### Dependence of the density of Hf3TiC4 (Pmmm) on biaxial strain in the (001) plane

The question is at which biaxial strain in the (001) plane the density of Hf3TiC4 (Pmmm) reaches 11.047 g/cm³, within 0.030 g/cm³. Calculations with PBEsol in VASP answer it. Calculations are available only at -2, -1, 0, +1 and +2 %, so the answer must be chosen from these settings.

The first run, at 0 %, gives 11.215 g/cm³.

Because stretching a crystal usually lowers its density, a value that is too high calls for a move to +1 %. That setting gives 11.049 g/cm³. This agrees with the target of 11.047 g/cm³ within the tolerance, so the search ends after two runs.